The aim is to find the share of Mg replaced by Cd at which SrMg2BiSb (P3m1) has a volume per atom of 31.91 Å³, to within 0.04 Å³. Calculations were carried out with PET-OMat-S in UPET. Only the following settings can be computed: 0, 25, 50, 75 and 100 %.

Starting at 100 %, the calculation returns 32.62 Å³. With the first run at the outermost setting and its value too high, only settings on the opposite side are left to consider. The next run, at 75 %, gives 32.31 Å³. The last two runs, joined by a straight line, point to approximately 43 %. At 50 %, the closest available setting, the value is 32.04 Å³.

Since the last change was in the correct direction but insufficient, 25 % is tried next and yields 31.89 Å³. The tolerance is satisfied with this run, which concludes the search after four runs. Between the runs, interpolation gives about 28.3 % as the setting for precisely 31.91 Å³.